Here the aim is to find, among 12 crystals of space group R3m, one with a minimum optical phonon frequency of 45.2 cm⁻¹, within 2.0 cm⁻¹. The calculations use MACE-MPA-0 in MACE 0.3.16 and cover one candidate at a time.

The following table collects known values. It lists the bulk modulus of each candidate, as found in earlier calculations.

```
candidate   bulk modulus (GPa)
TaSiC2                  166.36
Si2Ge5Sn3                63.07
Ti3NbCo8                194.99
Al2CuAg                  91.74
Sb7As                    36.13
Hf2Ta3V2C7              316.42
Zr2AuRhSn2              117.06
Mn2CoAgSb2               85.94
Zr4HfCN4                259.99
In5AsP4                  65.40
CdZnS2                   57.15
Zn2Pb3SeS4               41.79
```

For crystals of space group R3m, a higher bulk modulus mostly goes with a higher minimum optical phonon frequency. The search uses this as a guide. CdZnS2 is the first candidate. Its minimum optical phonon frequency is 55.5 cm⁻¹. Since this is too high, Sb7As is chosen next. Its bulk modulus, 36.13 GPa, is lower. It gives 45.8 cm⁻¹. So this crystal meets the target of 45.2 cm⁻¹. The search stops.